**Matching of a target volume per atom within a set of crystals of space group P-6m2**

Which of 15 crystals of space group P-6m2 has a volume per atom of 17.456 Å³, to within 0.800 Å³, is determined by calculating one candidate after another with PET-OMat-S in UPET 0.3.1. The following table gives the known mean atomic mass of each candidate.

| candidate | mean atomic mass (u) |
|---|---|
| CoCu2Sn | 76.18 |
| AlInCo2Cu2 | 64.46 |
| MgPb3 | 161.48 |
| LiMgCo12P8 | 44.83 |
| TaNb4P5 | 70.74 |
| Cu2BiSb | 114.46 |
| Ta4Cr3WN8 | 73.48 |
| Sc2InBi3 | 138.61 |
| Hf4AlGeC2 | 104.70 |
| Al3InN4 | 31.47 |
| Al6CuPt | 52.56 |
| Ti4MoN5 | 35.75 |
| GdYN2 | 68.54 |
| WP2 | 81.93 |
| NbRuN2 | 55.50 |

Among crystals of space group P-6m2, earlier results indicate that the volume per atom is mostly larger where the mean atomic mass is higher. This trend was used in selecting candidates.

A first calculation is performed for TaNb4P5 and yields a volume per atom of 16.153 Å³. With the result below the target, WP2 is selected next for its higher mean atomic mass of 81.93 u. This yields 16.813 Å³. This is within the tolerance of the target, 17.456 Å³, and this crystal is therefore identified as the one sought. The search ended after two runs.